This search goes through 11 crystals of 5 elements to find one with a formation energy of −3.36 eV/atom, within 0.10 eV/atom. Candidates are calculated one by one with PBEsol, using Quantum ESPRESSO 7.5.

From earlier calculations, the mean nearest-neighbour distance of every candidate is already known:

| candidate | mean nearest-neighbour distance (Å) |
|---|---|
| SrLi2TaNbO7 (Cmmm) | 2.027 |
| RbKInCuCl6 (R-3m) | 2.669 |
| YScTaNbO8 (P2) | 1.958 |
| ScAl4GaIn2O12 (P1) | 1.831 |
| KCaNbSnO6 (F-43m) | 2.146 |
| Zr2HfTiNbN5 (Imm2) | 2.190 |
| ScHfV2Al4Sb4 (C222) | 2.758 |
| MgZnSiGeP4 (I-4) | 2.311 |
| BaSrZrHfO6 (P4/nmm) | 2.232 |
| SrZrHfPbO6 (F-43m) | 2.227 |
| BaSrZrTiO6 (Pmm2) | 2.105 |

The choice is guided by earlier results for crystals of 5 elements. In these, the crystals with a larger mean nearest-neighbour distance mostly also have a higher formation energy. First, SrZrHfPbO6 is calculated. The result is a formation energy of −2.97 eV/atom. Too high. Following the rule of thumb, we pick BaSrZrTiO6, with a smaller mean nearest-neighbour distance of 2.105 Å. The result is −3.31 eV/atom. This result is within the tolerance, so this is the crystal being sought.